**Which of the crystals of space group Pm has the wanted minimum direct gap**

Calculations in CP2K 2026.2 with PBE give the minimum direct gap of one candidate at a time. The search covers 14 crystals of space group Pm. The target is 0.79 eV, within 0.09 eV.

Known beforehand is the mean atomic mass of each candidate:

| candidate | mean atomic mass (u) |
|---|---|
| La2YAlO6 | 49.0 |
| Cd4TeSe2S | 95.9 |
| Cd8Te5Se3 | 110.9 |
| TaNbBi2O8 | 68.3 |
| Al4In4SbAs7 | 75.8 |
| Al2GaInAs3P | 61.8 |
| WSi2PbO8 | 47.9 |
| Sn2TeS | 99.3 |
| HfSi2SnO8 | 40.1 |
| Al3InO6 | 29.2 |
| AlIn3N4 | 53.4 |
| Zn6WTeN8 | 51.0 |
| Al12SbAs9P2 | 49.2 |
| AlGa2InP4 | 50.6 |

A rule from earlier results applies to crystals of space group Pm. Those with a higher mean atomic mass mostly have a smaller minimum direct gap. So the mean atomic mass guides the choice.

Candidate one is Zn6WTeN8. Its calculated minimum direct gap is 1.25 eV. That is too high. So a crystal with a higher mean atomic mass comes next: Al2GaInAs3P, whose mean atomic mass is 61.8 u. It gives 0.80 eV. The result matches 0.79 eV within the tolerance. The search among the crystals stops here.